Which of 12 crystals that contain silicon has a transverse speed of sound of 2.1 km/s within 0.2 km/s? The transverse speed of sound is calculated with PET-OMat-S in UPET, one candidate at a time. The volume per atom of each candidate, known from earlier calculations, is listed below.

| candidate | structure | volume per atom (Å³) |
|---|---|---|
| TiVSi2 | Pmmm | 13.81 |
| SiSn | R-3m | 27.60 |
| NbVW2Si5 | Cm | 14.20 |
| InFe6Si | R-3m | 12.25 |
| SiC | C2/m | 11.04 |
| ZrHfTi2Si8 | Amm2 | 15.51 |
| Ti3Co2Pt2Si | Pm | 14.29 |
| TiCo6Si5Ge | P-6m2 | 11.95 |
| Si6GeSn2C3 | Cm | 17.63 |
| Si2Ge2SnC | Imm2 | 19.65 |
| HfTaCo4Si4 | Cmmm | 13.06 |
| Si3N4 | P6_3/m | 10.62 |

Earlier results for crystals that contain silicon show that those with a larger volume per atom mostly have a lower transverse speed of sound, which guides the choice.

For the first candidate, Si2Ge2SnC, the transverse speed of sound is 3.4 km/s. A larger volume per atom should lower the result, so SiSn (27.60 Å³) is calculated next, giving 2.2 km/s. This result is within tolerance of the target, so this is the crystal sought.